## A target band gap among crystals that contain arsenic

The workflow calculates the band gap of 12 crystals that contain arsenic, one at a time. It stops when a result lies within 0.20 eV of 3.74 eV. The calculations use HSE06 in VASP. The crystal structures were relaxed beforehand with r2SCAN.

Each candidate's mean atomic mass is available before the search starts. The values are as follows.

| candidate | structure | mean atomic mass (u) |
|---|---|---|
| AlBSbAs | R3m | 58.62 |
| Ga4Sb3As | Pmm2 | 89.89 |
| Al4As3P | Cm | 45.46 |
| AsF3 | Fm-3m | 32.98 |
| AlGaAsP | Cm | 50.65 |
| CaCuAs | P6_3/mmc | 59.52 |
| NaSrAs | half-Heusler | 61.84 |
| Mg2AsN3 | Cmc2_1 | 27.59 |
| ZnBePb2As4 | P1 | 98.56 |
| Ga4In2Sb3As3 | P3m1 | 91.55 |
| B5SbAs2P2 | Imm2 | 38.76 |
| In3SbAs2 | P3m1 | 102.68 |

For crystals that contain arsenic, earlier results show a trend. Where the mean atomic mass is higher, the band gap is mostly smaller. The choice of candidates follows this trend.

Ga4In2Sb3As3 is calculated first. It gives 0.16 eV. The value is too low. Mg2AsN3 is calculated next, because its mean atomic mass of 27.59 u is lower. The result is 4.11 eV. A straight line through the last two results puts the target at a mean atomic mass of about 33.58 u. Among the remaining candidates, AsF3 comes nearest, at 32.98 u. It gives 3.88 eV. Its result matches the target of 3.74 eV within the tolerance. This crystal is the one sought.